### SiC (R3m): strain normal to the plane against biaxial strain in the (0001) plane

At what biaxial strain in the (0001) plane does the strain normal to the plane of SiC (R3m) equal 0.324 % to within 0.030 %? This is determined by PET-OMat-S calculations in UPET 0.3.1. Only the settings -1.6, -0.8, +0.8 and +1.6 % can be computed.

Run 1: at +1.6 %, result −0.281 %.

It is known that a crystal that is stretched in a plane usually gets thinner across it. With the present value too low, the next run uses +0.8 % and gives −0.146 %.

From the last two runs a linear estimate gives about −1.99 %, so the next run is at −1.6 %, the nearest setting to it. It returns 0.341 %.

With this result the target of 0.324 % is reached within the tolerance, and the search stops.

The following table lists each run described above, in the order performed.

| strain (%) | normal strain (%) |
|---|---|
| 1.6 | −0.281 |
| 0.8 | −0.146 |
| −1.6 | 0.341 |